## Selecting one of the crystals that contain silicon by its density

Which of 12 crystals that contain silicon reaches a density of 7.7 g/cm³, within 0.2 g/cm³? To answer this, I computed the density of one candidate at a time with PBEsol in SIESTA.

For all candidates the mean atomic mass is available beforehand. I list it in the following table.

```json
[
  {"candidate": "Si4SnC3 (Pm)", "mean atomic mass (u)": 33.39},
  {"candidate": "HfNiSi2Ge2 (F222)", "mean atomic mass (u)": 73.10},
  {"candidate": "Mg2SiSnAs4 (I-4)", "mean atomic mass (u)": 61.89},
  {"candidate": "Sc2Co2SiSn (Fmm2)", "mean atomic mass (u)": 59.10},
  {"candidate": "Hf2SiGeO8 (P3m1)", "mean atomic mass (u)": 48.81},
  {"candidate": "HfWSi (half-Heusler)", "mean atomic mass (u)": 130.14},
  {"candidate": "TiTaSi3Ge (C222)", "mean atomic mass (u)": 64.28},
  {"candidate": "SiSn7 (P-43m)", "mean atomic mass (u)": 107.38},
  {"candidate": "MgSi2SnO7 (C2)", "mean atomic mass (u)": 28.29},
  {"candidate": "LaCu2Si2 (I4/mmm)", "mean atomic mass (u)": 64.43},
  {"candidate": "In2SiGeO7 (Cm)", "mean atomic mass (u)": 40.21},
  {"candidate": "Ti2NbVSi4 (Pmm2)", "mean atomic mass (u)": 43.99}
]
```

The choice of candidates was guided by earlier results for crystals that contain silicon, in which a higher mean atomic mass was mostly accompanied by a higher density. I began with MgSi2SnO7 and found a density of 4.1 g/cm³. This is too low, so I turned to a crystal with a higher mean atomic mass: LaCu2Si2, whose mean atomic mass is 64.43 u. It gave 6.5 g/cm³. A linear estimate from the last two results places the target near a mean atomic mass of 82.50 u. The nearest remaining candidate is HfNiSi2Ge2, with 73.10 u, which gave 8.0 g/cm³. The search did not yield a crystal with the target value of 7.7 g/cm³. From the trend in my results and the rule I followed, the mean atomic mass of such a crystal should lie between 64.43 u and 73.10 u, but no candidate that I have not yet computed falls there. The closest was HfNiSi2Ge2, with 8.0 g/cm³.